**Tuning the density of ZnSe (zinc blende) by biaxial strain in the (001) plane**

We ask at which biaxial strain in the (001) plane the density of ZnSe (zinc blende) reaches 5.23 g/cm³, within 0.01 g/cm³, and answer with PET-MAD-S 1.6 calculations in UPET. Runs are available at 0, +0.8, +1.6 and +2.4 % and at no other setting.

A first calculation at 0 % gives 5.27 g/cm³. It is known that stretching a crystal usually lowers its density. As the present result is too high, the search continues with +1.6 % and finds 5.20 g/cm³. The linear estimate from the last two runs points to about +0.91 %, so we run at +0.8 %, the closest available setting. It yields 5.23 g/cm³. The result lies within the tolerance, which ends the search after three runs.